The aim is to find the strain along [1-100] under uniaxial stress at which the minimum direct gap of CaPbSb4O12 (P-31m) reaches 2.723 eV, to within 0.010 eV. This is answered with PBEsol calculations in GPAW. The available runs are restricted to -2, -1, 0, +1 and +2 %.

A first calculation at +1 % returns 2.789 eV. Too high so far. A second run, needed to establish the direction, is made at +2 % and returns 2.730 eV. The result is within tolerance, which concludes the search.